**Adjusting pressure to reach a target density for Ti2Al3Co (P4mm)**

To identify the pressure giving a density of 4.694 g/cm³ (tolerance 0.010 g/cm³) for Ti2Al3Co (P4mm), we performed PBEsol calculations in VASP 6.6.1 at several settings. Runs are available at 0, 2.5, 5 and 7.5 GPa and at no other settings.

The first run, at 0 GPa, gives 4.527 g/cm³.

The current value is too low. As pressure raises the density, the appropriate next setting is 2.5 GPa, and this yields 4.613 g/cm³.

From the last two runs, a linear estimate puts the target at approximately 4.9 GPa. At 5 GPa, the closest available setting, the value is 4.694 g/cm³.

This meets the target within the tolerance, and the search is therefore complete.